Here we look for a biaxial strain in the (10-10) plane that brings the Fermi velocity of TaVC2 (R-3m) to 4.428 ×10⁵ m/s. The tolerance is 0.020 ×10⁵ m/s. The runs use PBE in VASP. The calculations can be done at 0, +1, +2 and +3 %. No other settings are available.

First run: at 0 %, we get 4.750 ×10⁵ m/s.
The first run sat at one end of the settings, and the value was too high. There is nowhere to go but the other way. So the next run uses +1 %, which gives 4.657 ×10⁵ m/s.
A straight line through the last two runs reaches the target at about +3.5 %. The nearest available setting is +3 %. It gives 4.441 ×10⁵ m/s.
That is within the tolerance, so the search stops here.

The following table sums up the runs. Rows follow the order in which they were made.

| strain (%) | mean Fermi velocity (×10⁵ m/s) |
|---|---|
| 0 | 4.750 |
| 1 | 4.657 |
| 3 | 4.441 |